### ScGaN2 (P4/mmm): finding the pressure that gives the wanted mean nearest-neighbour distance

The mean nearest-neighbour distance of ScGaN2 (P4/mmm) should come to 2.1970 Å (tolerance 0.0020 Å). The pressure is varied, and each setting is calculated with PBE in CP2K. Calculations are limited to 0, 3, 6 and 12 GPa.

Beginning with 0 GPa, the value comes out at 2.2069 Å. Pressure usually brings the atoms closer together. With the value too high, that points to 6 GPa as the next setting. Result: 2.1860 Å. Drawing a straight line through the two latest results points to roughly 2.8 GPa. At 3 GPa, the nearest setting, the value is 2.1961 Å. This meets the target of 2.1970 Å. Search ends.